Screening sheets that contain antimony by effective electron mass

The effective electron mass should be 0.25 mₑ, within 0.03 mₑ. Candidates: 8 sheets that contain antimony, calculated in turn with rVV10 in the unnamed code.

From earlier calculations, the band gap of each candidate is known:

| candidate | form | band gap (eV) |
|---|---|---|
| BiSbTeSe2 | single layer | 0.80 |
| Sb6Te4Se4S | 2 layers | 0.36 |
| ScSbTe2Se | single layer | 0.90 |
| Bi3SbTe5Se | 2 layers | 0.42 |
| MnSb2F12 | single layer | 1.30 |
| ScGe2SbS5 | single layer | 0.95 |
| InSbS | 2 layers | 1.28 |
| Bi3SbTe6 | 2 layers | 0.45 |

In earlier results for sheets that contain antimony, band gap and effective electron mass mostly rise together: a larger band gap goes with a larger effective electron mass. The next candidate is chosen on that basis.

The search starts at BiSbTeSe2, which gives an effective electron mass of 0.09 mₑ.

Too low. ScSbTe2Se, whose band gap is 0.90 eV, is larger in band gap and gives 0.26 mₑ.

This crystal meets the target within the tolerance. The search stops here.